Screening crystals that contain bismuth for elastic constant C33

Calculations with PET-OMAD-S in UPET, carried out for one candidate at a time, are used to find which of 14 crystals that contain bismuth has an elastic constant C33 of 50.8 GPa within 7.0 GPa. The table below lists the volume per atom of each candidate, taken from earlier calculations.

```
candidate     structure  volume per atom (Å³)
RbMgBi           P4/nmm                 35.03
BaCaPd4Bi4       I4/mmm                 25.41
K4CdBi2            R-3m                 45.67
CaSnBi2          P4/mmm                 28.48
Ga2InBiAs2         P3m1                 27.41
Bi4SbAs3            R3m                 28.83
ScAl2BiN4          R-3m                 10.90
AuBiS2            P-6m2                 27.13
Li7BiO6              R3                  9.83
Au2SnBi           P-6m2                 23.86
Ca4Li2PbBi         R-3m                 27.80
HgBiS2             P3m1                 27.31
Al2Ga5Bi3As4        R3m                 26.38
AgBiTe2            R-3m                 28.15
```

The choice of candidates rests on a trend seen in earlier results for crystals that contain bismuth, where a larger volume per atom mostly comes with a lower elastic constant C33.

Al2Ga5Bi3As4 is taken first and gives 99.4 GPa.

The value lies above the target. The search therefore moves to Bi4SbAs3, with a larger volume per atom of 28.83 Å³, and obtains 49.6 GPa.

This crystal is therefore the one sought, and the search ends.